Exercise: at which biaxial strain in the (001) plane does the band gap of Zr3HfO8 (P1) reach 3.82 eV, within 0.01 eV? We answer this with calculations using PBEsol in CP2K 2026.2. The structures used here come from an earlier relaxation with r2SCAN. A calculation is possible at -0.75, 0, +0.75 and +1.5 %, but at no other setting.

We start at −0.75 %. The result is 3.89 eV. The first run used a setting at one end of the range, and its value is too high. Only settings on one side remain. The next run uses +0.75 %. It gives 3.78 eV.

The last two runs define a straight line. On it, the target lies at roughly +0.20 %. The closest setting we can use is 0 %, which gives 3.84 eV. No setting meets the tolerance. The target 3.82 eV falls between the results for 0 % and +0.75 %, which are neighbouring settings. The closer of the two is 0 %. It gives 3.84 eV. A linear estimate puts the target at about +0.25 %.